Candidate by candidate, vdW-DF-cx calculations in VASP test 12 crystals with the Heusler structure for a volume per atom within 0.5 Å³ of 21.6 Å³.

Below, each candidate appears with its known mean atomic mass.

| candidate | mean atomic mass (u) |
|---|---|
| InNi2Sn | 87.73 |
| CrCo2Si | 49.49 |
| ScZn2Au | 93.17 |
| Lu2MgTa | 138.80 |
| Co2WSi | 82.45 |
| Lu2MgIn | 122.27 |
| VCo2Si | 49.22 |
| MnCo2Si | 50.22 |
| Lu2MgGa | 110.99 |
| AlGaNi2 | 53.52 |
| LiZn2Au | 83.67 |
| Lu2MgAl | 100.31 |

In earlier results for crystals with the Heusler structure, candidates whose mean atomic mass is higher mostly have a volume per atom that is larger. This guides which one the search tries. For Lu2MgTa, the first candidate, the calculation returns 22.3 Å³. Too high. We turn to Lu2MgIn, whose mean atomic mass is lower at 122.27 u, and obtain 24.0 Å³. The result for Lu2MgIn moves away from the target, against the rule of thumb, so the mean atomic mass is not all that counts. The search continues. To bring the value down, we try Lu2MgGa, with a mean atomic mass of 110.99 u, which is lower. It returns 21.9 Å³. This is the crystal the search is after, found after three runs.